This exercise looks for a formation energy of -0.667 eV/atom, within 0.040 eV/atom, among 10 crystals that contain molybdenum. Candidates are run one after the other with r2SCAN in GPAW 26.7.0.

Earlier calculations give the volume per atom for every candidate. These values are collected in the following table.

```
candidate,volume per atom (Å³)
HfVMo2N4 (Pmm2),10.0
NbMoN (P4/nmm),12.4
Ti2Mo2CN (Imm2),12.6
WMo (R-3m),16.2
WMo (Ama2),16.0
W2MoSi5Ge (Cm),13.7
NiPd2MoGe2 (P-4m2),14.8
TiMoN2 (P-3m1),9.8
Mg2CrMoN4 (P-6m2),9.1
NbRe2Mo (C2/m),15.7
```

For crystals that contain molybdenum, earlier results link a larger volume per atom to a higher formation energy in most cases. The choice of candidates follows this rule.

The search begins with NiPd2MoGe2, which gives -0.129 eV/atom. This is too high, so the next candidate has a smaller volume per atom: NbMoN, with 12.4 Å³. It gives -0.904 eV/atom. The last two results, joined by a straight line, point to a volume per atom near 13.1 Å³. Running Ti2Mo2CN, whose volume per atom of 12.6 Å³ is the nearest among those left, gives -0.685 eV/atom. This crystal meets the target of -0.667 eV/atom, and the search stops here.